Matching a wanted density within crystals that contain boron

Which of 14 crystals that contain boron has a density of 3.356 g/cm³, within 0.200 g/cm³? The density is computed one candidate at a time with PBE in VASP 6.6.1.

For all candidates the mean atomic mass is known already:

| candidate | structure | mean atomic mass (u) |
|---|---|---|
| BBiO | Pmmn | 78.60 |
| Ca3BF | Pm-3m | 30.01 |
| Si4B | I4/mmm | 24.63 |
| Be4B2Se | P6/mmm | 19.52 |
| Pr2B | P-62m | 97.54 |
| Al4B3Sb | F-43m | 32.76 |
| Sc4BP3 | Pm-3m | 35.44 |
| PdRu2B4 | P4/mmm | 50.26 |
| InBS2 | P-3m1 | 47.44 |
| B3C | P6/mmm | 11.11 |
| Ti3B4 | P6/mmm | 26.69 |
| Ti4B | P-43m | 40.46 |
| AlB3P4 | P6mm | 22.91 |
| Be2B3 | R-3c | 10.09 |

Earlier results for crystals that contain boron show that a higher mean atomic mass mostly goes with a higher density, which guides the choice here.

1. First candidate B3C, result 2.506 g/cm³.
2. Too low. A higher mean atomic mass should help, so the next candidate is Si4B, with a mean atomic mass of 24.63 u. It gives 2.456 g/cm³.
3. The result of Si4B moved away from the target, so the mean atomic mass is only part of the picture. As the value fell short of the target, Ti4B, whose mean atomic mass is higher at 40.46 u, was calculated next and gave 3.968 g/cm³.
4. Joining the last two results by a straight line, the target falls at a mean atomic mass of about 34.05 u. Next is Al4B3Sb, at 32.76 u: 2.378 g/cm³.
5. Linear estimate: the target sits at a mean atomic mass near 37.50 u. Of the remaining candidates, Sc4BP3 (35.44 u) is closest, giving 3.270 g/cm³.

So this one matches 3.356 g/cm³, and the search ends here.